The target is an effective hole mass of 0.96 mₑ, within 0.05 mₑ, and the candidates are 8 crystals that contain tantalum. Calculations with PBE in FLEUR are run for one candidate after another.

Earlier calculations provide the minimum direct gap for every candidate, as shown in the following table.

```
candidate         structure  minimum direct gap (eV)
TaFeSb         half-Heusler                      1.5
TaAgO3     cubic perovskite                      2.3
TaNbAg2O6               R-3                      1.6
ScTaO4                 Cmmm                      2.6
TaAlO4                 Cmmm                      1.9
TaNbAg2O6                R3                      2.1
YTaO4                  Cmmm                      2.7
NaLiTa2O4             P-3m1                      1.6
```

Among crystals that contain tantalum, a larger minimum direct gap has mostly gone with a larger effective hole mass in earlier results. This trend guides the choice of candidates.

The first crystal to be calculated is TaAlO4, and the result is 1.72 mₑ.

To bring the value down, the next candidate should have a smaller minimum direct gap. The choice is TaFeSb, at 1.5 eV, which gives 0.95 mₑ.

The search is complete after two runs, because this crystal matches the target within the tolerance.